## Tuning the lattice parameter a of GeSn4Te4Se (R3m) through the pressure

This search seeks the pressure for which the lattice parameter a of GeSn4Te4Se (R3m) equals 4.350 Å within 0.006 Å. All runs are PET-OMat-S calculations in UPET. Only the settings 0, 1.5, 3 and 4.5 GPa are available for calculation.

At 0 GPa, the first run yields 4.393 Å. The search has so far given a value that is too high. We used the fact that pressure usually shortens the lattice parameters to choose the next setting. That setting is 1.5 GPa. The result is 4.351 Å. This result matches the target of 4.350 Å within the tolerance. The search ends here, after two runs.